# A search among crystals of space group Cm for a given formation energy

Which of 12 crystals of space group Cm has a formation energy of -0.338 eV/atom, within 0.030 eV/atom? The formation energy is calculated for one candidate at a time, with r2SCAN+D3(BJ) in the unnamed plane-wave code.

For each candidate, earlier calculations provide the volume per atom. These values are given in the table.

```
candidate      volume per atom (Å³)
Nb3ReSe8                      21.48
AlGa2Ag3Se3S3                 22.19
WMo2S6                        17.89
GaIn5Se6                      28.71
In2SbBr                       33.87
WMo2Te3Se3                    22.82
TiSn2TeSeS4                   24.51
TiSn3SeS7                     22.70
ZrTi3Se4S4                    21.70
YGaIn2N4                      14.98
W2Mo3Se7S3                    19.76
WMo3SeS7                      18.24
```

We choose candidates using a trend in earlier results for crystals of space group Cm. In these, the formation energy is mostly higher when the volume per atom is larger.

For WMo3SeS7, the first candidate, the calculated formation energy is -1.010 eV/atom. This is too low, so the next candidate has a larger volume per atom: GaIn5Se6, with 28.71 Å³. It gives -0.659 eV/atom. This is under the target. Next is In2SbBr, with a larger volume per atom of 33.87 Å³. The result is -0.359 eV/atom. This crystal is the one we looked for. The search ends here.